For LuVO4 (I4_1/amd), the strain along [001] under uniaxial stress is sought at which the static permittivity comes to 13.1, within 0.1. Each run is a calculation with r2SCAN in the unnamed code. The set of settings at which calculations were possible is limited to -1.2, 0, +1.2 and +2.4 %.

The starting point is 0 %, for which the calculation returns 11.6.

This falls below the target. A second calculation, at −1.2 %, is needed to determine the direction of change, and it gives 11.1.

Since the value moved away from the target, the search turns to the other side, where a calculation at +2.4 % gives 13.1.

With this result inside the tolerance, the search is complete after three runs.